**Finding the pressure that gives Mo2SiGe3 (Pm) a chosen density**

We asked at which pressure the density of Mo2SiGe3 (Pm) reaches 8.178 g/cm³, to within 0.030 g/cm³, and answered this with PBE calculations in VASP. Only the settings 0, 5, 10 and 15 GPa are accessible in these calculations.

The first run, at 0 GPa, gives 7.751 g/cm³. Our value is too low. We know that pressure raises the density, so the next setting to try is 10 GPa, and it yields 8.173 g/cm³. This is within the tolerance, so the search is complete.